### Determination of the biaxial strain in the (0001) plane at which GaN (wurtzite) attains a specified minimum direct gap

A value of the biaxial strain in the (0001) plane is sought for which GaN (wurtzite) has a minimum direct gap of 2.72 eV, within 0.02 eV. The minimum direct gap is calculated with G0W0@PBE using VASP 6.6.1. The crystal structures were relaxed beforehand with PBE. Calculations are available only at the settings -1.5, -0.75, 0, +0.75 and +1.5 %.

The initial run is carried out at 0 % and gives 2.83 eV. This is too high. Since one run does not show which direction to take, a second run is made at +0.75 %, giving 2.71 eV.

With this result inside the tolerance, the search is complete after two runs. Interpolating between the runs, a value of exactly 2.72 eV is expected at about +0.687 %.